**Sulfur-doped crystals: selection of a crystal with a given change in volume per atom**

Among 9 sulfur-doped crystals, a crystal with a change in volume per atom of 2.297 % ± 0.200 % is sought. Candidates are calculated one after another using the unnamed plane-wave code at the r2SCAN level. The distance to the site's neighbours of each candidate is known from earlier calculations and is listed below.

| candidate | crystal structure | defect | mean distance to neighbours (Å) |
|---|---|---|---|
| GaAlAs2 | Pmn2_1 | S-doped, cell of 32 atoms | 2.4656 |
| CaTiGeO5 | C2/c | S-doped, cell of 32 atoms | 2.1021 |
| InAs | rock salt | S-doped, cell of 32 atoms | 2.8303 |
| TaN | WC type | S-doped, cell of 36 atoms | 2.3387 |
| CdGeAs2 | I-42d | S-doped, cell of 32 atoms | 2.5641 |
| GaIn3BiAs3 | Amm2 | S-doped, cell of 32 atoms | 2.6950 |
| In7Sb2As5 | C2/m | S-doped, cell of 28 atoms | 2.8417 |
| AlInAsP | R3m | S-doped, +3% biaxial strain in the (0001) plane, cell of 28 atoms | 2.6169 |
| Hf5Te4 | I4/m | S-doped, cell of 27 atoms | 2.6965 |

Among sulfur-doped crystals, a larger distance to the site's neighbours has mostly been found together with a smaller change in volume per atom in earlier results, and the search is guided accordingly.

1. S-doped CaTiGeO5 was calculated first and yielded 3.810 %.
2. Since the value was above the target, S-doped TaN was tried next, with a larger distance to the site's neighbours of 2.3387 Å. The result was 2.381 %.

With this result inside the tolerance, the search among the crystals was concluded after two runs.